The task is to find, among 13 crystals of space group C2/m that contain nickel, one with a maximum atomic spin moment of 2.658 μB (within 0.080 μB). Candidates are calculated one by one using PBEsol in SIESTA 5.4.2.

We have the density of states near the Fermi level for all candidates from earlier calculations. They are listed here.

```
candidate    DOS within 0.2 eV of the Fermi level (states/eV per atom)
CoNi4                                                             1.29
NiCu                                                              1.07
Ni2PdPt                                                           1.50
Fe3Ni                                                             1.09
Ni3Pd2                                                            1.59
Fe2CoNi3Pd2                                                       0.74
CoNi3                                                             1.20
NiPd                                                              1.54
CoNi5                                                             1.30
FeNi4                                                             1.20
CoNi2                                                             1.20
Ni4Pd                                                             1.65
Fe2Ni3                                                            0.91
```

Earlier results for crystals of space group C2/m that contain nickel show that those with a higher density of states near the Fermi level mostly have a smaller maximum atomic spin moment. We use this to choose the next candidate.

The search opens with Fe3Ni, whose maximum atomic spin moment is 2.482 μB. The value falls short, so we pick NiCu, with a lower density of states near the Fermi level of 1.07 states/eV per atom. Its result is 0.126 μB. NiCu went the wrong way, which shows that the density of states near the Fermi level alone does not settle it. Since the result is too low, we turn to Fe2CoNi3Pd2, which has a lower density of states near the Fermi level (0.74 states/eV per atom). It gives 2.879 μB. Since the result is too high, we turn to Fe2Ni3, which has a higher density of states near the Fermi level (0.91 states/eV per atom). It gives 2.646 μB. This is the one. No further candidates are needed.